**Setting the density of states near the Fermi level of InBSb2 (R3m) through the pressure**

The task was to find, by calculation with PBEsol in VASP, the pressure at which InBSb2 (R3m) has a density of states near the Fermi level of 0.267 states/eV per atom within 0.006 states/eV per atom. Keep in mind that we can run it at 0, 1.5, 3 and 4.5 GPa, and at no other setting.

The first setting tried was 0 GPa, and it gave 0.235 states/eV per atom.
Next comes 1.5 GPa, with a result of 0.249 states/eV per atom. The reason for this choice is that the first run, at an end of the available settings, gave a value that was too low, which leaves only one side open.
Drawing a straight line through the last two results puts the target at roughly 3.4 GPa. The closest setting I could use was 3 GPa, and it gave 0.280 states/eV per atom.
So no available setting works here. The results for the neighbouring settings 1.5 GPa and 3 GPa bracket 0.267 states/eV per atom, but both miss the tolerance. 3 GPa is the closer one, giving 0.280 states/eV per atom. If we join the two results with a straight line, it reaches 0.267 states/eV per atom at about 2.4 GPa.